**Selecting from crystals that contain zirconium by band gap**

Which of 9 crystals that contain zirconium has a band gap of 5.38 eV, within 0.20 eV? The band gap is calculated with TPSS in VASP 6.6.1, one candidate at a time. All crystal structures had first been relaxed with PBE.

The table gives the known mean atomic mass for every candidate.

```
candidate   structure  mean atomic mass (u)
ZrHf2SiO8        Amm2                 50.36
Sc2ZrHfO7      Cmc2_1                 42.87
Zr4HfNb2N7       C2/m                 59.09
ZrHfGe2O8         I-4                 45.25
ZrSiO4          F-43m                 30.55
Zr4HfTa2N7       C2/m                 71.67
ZrHfVRe3       P6_3mc                146.55
Zr2Ge2TeO        P4mm                 78.55
NaZr2BiO6        C2/m                 51.04
```

Guide for crystals that contain zirconium, from earlier results: a higher mean atomic mass mostly comes with a smaller band gap.

Zr4HfTa2N7 is run first and yields 0.00 eV.

The result falls short, so the search moves to a lower mean atomic mass: Sc2ZrHfO7 (42.87 u) yields 3.12 eV.

To bring the value up, ZrSiO4 follows, whose mean atomic mass of 30.55 u is lower. Result: 5.28 eV.

The match to 5.38 eV identifies this crystal as the one sought. Three runs were made in all.